The search covers 17 crystals that contain oxygen, and ends when a candidate with a minimum direct gap of 4.5 eV, within 0.2 eV, is found. Each optB86b-vdW calculation is done in VASP. The crystal structures were relaxed beforehand with PBE+D3(BJ).

Known values of mean atomic mass for the candidates are as follows.

```
candidate  structure  mean atomic mass (u)
RbNaI2O8         R3m                    41
NaNbSb2O6       P4mm                    46
RbNaCl2O8        R3m                    26
SnPbO2        P4/nmm                    89
ZnCdSn2O4     P4/nmm                    60
Tl2O            R-3m                   142
SnO           Pmn2_1                    67
MgH2O2         P-3m1                    12
LaIO          P4/nmm                    94
AgNO2           Imm2                    38
MgZnSn2O4     P4/nmm                    49
Bi2S2O        P4/nmm                   100
ZnWO4           C2/c                    52
Sn3PbO4         Amm2                    78
AuHO            Aem2                    71
GeO2        P4_2/nmc                    35
Ta2Mo2O11       R-3m                    49
```

Earlier results for crystals that contain oxygen show that those with a higher mean atomic mass mostly have a smaller minimum direct gap, which guides the choice of candidate. The first calculation, for GeO2, gives a minimum direct gap of 2.2 eV. This is too low, so a crystal with a lower mean atomic mass is tried next: MgH2O2, whose mean atomic mass is 12 u. It gives 4.5 eV. This crystal is therefore the one that was looked for, and no further candidates need checking.